The question is at which biaxial strain in the (010) plane the maximum zone-centre phonon frequency without LO shift of Al4SbAsP2 (Pmm2) reaches 437 cm⁻¹, within 2 cm⁻¹. This can be answered with calculations using r2SCAN in VASP. Only the following settings can be run: -3, -2, -1 and 0 %.

Starting at 0 %, the calculation gives 404 cm⁻¹. At an end of the range, the first value was too low. There is nothing further out to try, so the search steps inward to −1 %, where the value is 414 cm⁻¹. A linear estimate based on the last two runs suggests −3.3 %. The closest setting is −3 %, and the calculation there gives 436 cm⁻¹. That is within tolerance of the target, so the search stops here.